The search looks among 11 crystals of space group I-4 for one with a band gap of 1.057 eV ± 0.100 eV. Candidates are calculated one by one with RPBE in Quantum ESPRESSO. The structures had been relaxed with PBEsol before these calculations.

The mean atomic mass of each candidate, known beforehand, is listed here.

| candidate | mean atomic mass (u) |
|---|---|
| YV2BiO8 | 44 |
| Ag2HgGeS4 | 77 |
| YV2InO8 | 36 |
| BaSrHfTiO6 | 55 |
| HfZnCu2Se4 | 86 |
| SiGeSn2O8 | 39 |
| TiZnCu2Se4 | 70 |
| ZnAg2GeS4 | 60 |
| Zr2SiGeO8 | 34 |
| HfSiGeSnO8 | 44 |
| Hf2SiGeO8 | 49 |

Earlier results for crystals of space group I-4 show that those with a higher mean atomic mass mostly have a smaller band gap. This guides the choice of candidates.

First, YV2InO8 is calculated. Its band gap is 2.124 eV. That is too high, so a crystal with a higher mean atomic mass comes next: Hf2SiGeO8, with a mean atomic mass of 49 u. It gives 4.796 eV. Contrary to the rule of thumb, Hf2SiGeO8 lies further from the target than the previous candidate. The mean atomic mass evidently does not decide the outcome alone, and the search goes on. To bring the value down, HfZnCu2Se4 is chosen for its higher mean atomic mass of 86 u. It yields 1.116 eV. This is the crystal the search was looking for.